### Screening of crystals that contain bromine for density

Calculations with r2SCAN+D3(BJ) in VASP 6.6.1 are used to search 13 crystals that contain bromine for a density of 4.165 g/cm³, within 0.100 g/cm³. One candidate is calculated at a time.

The table below lists the known mean atomic mass for each candidate.

```
candidate             structure  mean atomic mass (u)
SbBr3                       R-3                  90.4
CsCaBr3        cubic perovskite                  82.5
AuBr                   I4_1/amd                 138.4
HBr                    P6_3/mmc                  40.5
Be2IBr3                      Cm                  64.1
Rb2SeBr3Cl3                R-3m                  66.2
IrBr3                      C2/m                 108.0
ZnBr2                      R-3m                  75.1
TiBr3Cl                      C2                  64.6
TeBr4                  I4_1/amd                  89.4
Rb3KSe2Br6Cl6               R3m                  63.6
HBr                      Cmc2_1                  40.5
SBr                        Aea2                  56.0
```

Within crystals that contain bromine, earlier results show a higher density for most of those with a higher mean atomic mass. This serves as a guide in choosing among the candidates. The initial candidate is HBr (Cmc2_1), which gives 3.060 g/cm³. The result lies below the target, so Rb3KSe2Br6Cl6 is taken next because of its higher mean atomic mass of 63.6 u. It gives 3.567 g/cm³. The linear estimate based on the last two results corresponds to a mean atomic mass of approximately 90.8 u. The next candidate is therefore SbBr3, with 90.4 u, which gives 4.218 g/cm³. The search is therefore complete, with this crystal as the result after three runs.